## Formation energy across crystals that contain titanium: finding a suitable candidate

The task is to find which of 14 crystals that contain titanium has a formation energy of -0.9312 eV/atom, within 0.0300 eV/atom. The formation energy is computed with PBE+D3(BJ) in VASP, one candidate at a time. Previous calculations provide the mean nearest-neighbour distance for every candidate:

| candidate | mean nearest-neighbour distance (Å) |
|---|---|
| TiW2MoS8 (P3m1) | 2.4061 |
| ZrTiSeS3 (P3m1) | 2.5061 |
| TiNb2Se2S4 (P-3m1) | 2.4763 |
| ZrTiSn2Te8 (P2/m) | 2.8477 |
| Ti3WSe5S3 (Pm) | 2.4588 |
| TiWSeS3 (Cm) | 2.4218 |
| TiMo2Se3S3 (P3m1) | 2.4475 |
| TiBr4 (P2/c) | 2.4197 |
| TiSnSe4 (P2_1/m) | 2.5903 |
| TiPtSe4 (P2/m) | 2.5392 |
| Ti2SeS2 (P-3m1) | 2.3328 |
| TiSnS4 (P-3m1) | 2.4975 |
| Zr2TiSnN4Cl4 (Fmm2) | 2.2019 |
| TiTeSe (P-6m2) | 2.6682 |

In earlier results for crystals that contain titanium, candidates with a larger mean nearest-neighbour distance mostly showed a higher formation energy. That trend guides the selection here.

Run 1: TiTeSe, giving -0.7673 eV/atom.

That is above the target, so the next candidate should have a smaller mean nearest-neighbour distance: TiPtSe4, whose mean nearest-neighbour distance is 2.5392 Å. It gives -0.6555 eV/atom.

The rule of thumb failed for TiPtSe4, whose result moved away from the target. Mean nearest-neighbour distance is only part of the picture, and the search goes on. Since the value is too high, the next choice is TiW2MoS8, whose mean nearest-neighbour distance of 2.4061 Å is smaller. It yields -1.0319 eV/atom.

A straight line through the last two results suggests a mean nearest-neighbour distance near 2.4417 Å. TiMo2Se3S3, at 2.4475 Å, is the nearest remaining candidate and yields -0.9282 eV/atom.

That meets the requirement, and this crystal is the one the search was after. The search took four runs.